### Finding the biaxial strain in the (0001) plane that gives LiNiO2 (R-3m) a set mean nearest-neighbour distance

The mean nearest-neighbour distance of LiNiO2 (R-3m) depends on the biaxial strain in the (0001) plane. We look for the setting that gives 2.0485 Å, within 0.0020 Å. Each run uses SevenNet-0 in SevenNet 0.13.0. Our data set gives results at 0, +1.2, +2.4 and +3.6 % only.

Run one uses +1.2 % and yields 2.0389 Å. Here stretching a crystal usually moves its atoms apart. Our result is too low, so +2.4 % is the sensible next step. It yields 2.0494 Å.

This lies within the tolerance of the target, so the search ends. The runs bracket the target. Interpolation places exactly 2.0485 Å near +2.30 %.